Searching among sheets that contain chlorine for a given effective electron mass

To find an effective electron mass of 0.45 mₑ, within 0.01 mₑ, among 10 sheets that contain chlorine, we calculate the effective electron mass of single candidates in turn, with r2SCAN+D3(BJ) in GPAW. Below is the minimum direct gap of each candidate, taken from earlier calculations.

```
candidate           form  minimum direct gap (eV)
ZnCdBr2Cl2      2 layers                    4.094
CdCl2           3 layers                    4.383
GaTeCl      single layer                    2.916
MgCl2       single layer                    7.085
Cd2I3Cl         3 layers                    2.480
BiClO       single layer                    3.971
AlCl3       single layer                    6.283
Bi2BrClO2       2 layers                    3.278
BiTeCl      single layer                    2.246
MgCd2Cl6        2 layers                    4.720
```

Among sheets that contain chlorine, a larger minimum direct gap has mostly gone together with a larger effective electron mass in earlier results, and this guides our choice.

1. First we calculate ZnCdBr2Cl2 and find 0.36 mₑ.
2. Since we are below the target, we choose a crystal with a larger minimum direct gap. CdCl2, at 4.383 eV, gives 0.40 mₑ.
3. This is too low, so we turn to a crystal with a larger minimum direct gap: MgCd2Cl6, whose minimum direct gap is 4.720 eV. It gives 0.44 mₑ.

The result for MgCd2Cl6, 0.44 mₑ, meets the target. Three runs were needed in all.